Target effective hole mass: a search across crystals of space group R3m

I looked for a crystal among 8 crystals of space group R3m with an effective hole mass of 0.113 mₑ, within 0.020 mₑ, calculating the effective hole mass for one candidate at a time with r2SCAN+rVV10 in VASP.

For reference, the candidates and their minimum direct gap, known from earlier calculations, are:

| candidate | minimum direct gap (eV) |
|---|---|
| Sc2TeSe2 | 1.377 |
| GaInSe3 | 0.797 |
| GeBi2Se4 | 0.399 |
| Ga2TeSe | 0.867 |
| Ge4SnTe4Se | 0.687 |
| MgPbS2 | 1.914 |
| GeSb2Te3S | 0.426 |
| ScGaTeSe2 | 1.525 |

In earlier results for crystals of space group R3m, the ones whose minimum direct gap is larger mostly have an effective hole mass that is larger. This trend, which I apply only within crystals of space group R3m, guided the choice.

The effective hole mass of ScGaTeSe2, the first candidate, is 0.597 mₑ. The value is above the target. Moving to a smaller minimum direct gap, I calculated GeSb2Te3S, whose minimum direct gap is 0.426 eV, and found 0.110 mₑ. This crystal is therefore the one I was looking for.